**A crystal with the wanted change in volume per atom among point defects in crystals that contain nitrogen**

Which of these 10 point defects in crystals that contain nitrogen has a change in volume per atom of 2.113 %, within 0.100 %? The change in volume per atom is calculated with PBE in Quantum ESPRESSO 7.5, one candidate at a time.

Here is the distance to the site's neighbours for each candidate, taken from earlier calculations.

```
candidate	crystal structure	defect	mean distance to neighbours (Å)
Zr2HfTiN4	Pmm2	12.5% Bi	2.3674
MgHf2IN3	P4/mmm	Bi-doped, cell of 28 atoms	2.3901
InAlN2	P3m1	Se-doped, cell of 36 atoms	2.5805
ZrHf2CN	R3m	25% B	2.3317
MoN	WC type	C-doped, cell of 36 atoms	2.1821
Ti5CN4	R-3m	25% O	2.2119
GaN	Cmc2_1	C-doped, +1.5% biaxial strain in the (11-20) plane, cell of 32 atoms	1.9812
Sr2LiCoN2	P4_2/mnm	Mg-doped, cell of 24 atoms	2.0336
Ta2CN	P3m1	25% O, −3% biaxial strain in the (0001) plane	2.1821
Zr2HfCN2	I4mm	W-doped, cell of 30 atoms	2.2953
```

Among point defects in crystals that contain nitrogen, a larger distance to the site's neighbours has mostly gone with a larger change in volume per atom in earlier results, and the search uses that as a guide.

1. A first calculation for Ta2CN with 25% O gives a change in volume per atom of 0.899 %.
2. The result is below the target, so the next candidate should have a larger distance to the site's neighbours. ZrHf2CN with 25% B, with 2.3317 Å, comes out at 1.231 %.
3. Since that is too low, we pick Bi-doped MgHf2IN3, whose distance to the site's neighbours is larger at 2.3901 Å. Its result is 2.087 %.

This crystal is the one we were after, and the search ends.